Crystals that contain tungsten screened for a target maximum zone-centre phonon frequency without LO shift

Among 13 crystals that contain tungsten, which one has a maximum zone-centre phonon frequency without LO shift of 368.1 cm⁻¹, within 30.0 cm⁻¹? To answer this, we calculate the maximum zone-centre phonon frequency without LO shift with PBEsol in the unnamed code, one candidate after another. We already know the mean atomic mass of all candidates. It is listed below.

| candidate | structure | mean atomic mass (u) |
|---|---|---|
| Li2ZrWO6 | P4/m | 38 |
| TaWSi2Ge2 | P4mm | 94 |
| MgWSe4 | P2/c | 87 |
| ZrWC | P3m1 | 96 |
| W2Ge3 | I4/mmm | 117 |
| WSnO5 | Cm | 55 |
| Ti2Ru3W | P4/mmm | 97 |
| SrW2O6 | C2/m | 61 |
| TiWC | I-4m2 | 81 |
| TaW2Mo | P2/m | 161 |
| NbWCN | Pmm2 | 76 |
| CaWO4 | I4_1/a | 48 |
| NbAlRhW | P4mm | 102 |

Earlier results suggest a rule that holds for crystals that contain tungsten. Where the mean atomic mass is higher, the maximum zone-centre phonon frequency without LO shift is mostly lower. We follow this rule in choosing candidates. The starting candidate is W2Ge3. The value obtained is 229.7 cm⁻¹. The result lies below the target. We therefore turn to a crystal with a lower mean atomic mass: NbAlRhW, at 102 u. Its value is 333.8 cm⁻¹. A linear estimate from the last two results points to a mean atomic mass near 97 u. The closest candidate left is Ti2Ru3W, with 97 u. Its value is 330.2 cm⁻¹. The rule of thumb fails for Ti2Ru3W. Its result lies further from the target. So the mean atomic mass is only a partial guide, and the search continues. A result that low called for a lower mean atomic mass. The next candidate, TaWSi2Ge2, with a mean atomic mass of 94 u, gave 357.8 cm⁻¹. The search is complete after four runs. This is the crystal sought.